Which of the crystals of space group P-6m2 that contain molybdenum has the wanted formation energy

Which of 12 crystals of space group P-6m2 that contain molybdenum has a formation energy of 0.24 eV/atom, within 0.05 eV/atom? The formation energy is calculated with PBE in SIESTA, one candidate at a time.

Below is the volume per atom for each candidate, as found in earlier calculations.

```
candidate  volume per atom (Å³)
Re3Mo                     15.23
CrW2MoN4                   9.80
AlMoC2                    11.73
Ta2MoN3                   10.74
TiCu2Mo                   14.28
VMoN2                      9.47
WMo2N3                    10.18
NiMo5                     15.27
NbMoN2                    10.59
TiMo2CN2                  10.14
VMo2N3                     9.69
W2MoN3                    10.39
```

Earlier results for crystals of space group P-6m2 that contain molybdenum show that those with a larger volume per atom mostly have a higher formation energy. This guides the choice of candidate.

The search starts with W2MoN3, which gives -0.36 eV/atom. The last result is too low. A larger volume per atom points to AlMoC2 (11.73 Å³), which gives 0.16 eV/atom. Too low. Next comes TiCu2Mo, with a larger volume per atom of 14.28 Å³. Result: 0.23 eV/atom. The search ends at TiCu2Mo: 0.23 eV/atom, after three runs.